This memo records a search for the biaxial strain in the (001) plane at which NiAs2 (Pnnm) has a mean nearest-neighbour distance of 2.395 Å, within 0.002 Å, using PET-OMat-S in UPET. Runs are available only at the following settings: 0, +0.75, +1.5 and +2.25 %.

The search starts at 0 %, which gives 2.365 Å. Stretching a crystal usually moves its atoms apart. With the value too low, this points to +0.75 % as the next setting. Result: 2.375 Å. From a straight line through the two latest results, the target falls at roughly +2.25 %. The closest available setting is +2.25 %. It yields 2.396 Å. The target of 2.395 Å is met within tolerance, and the search stops here.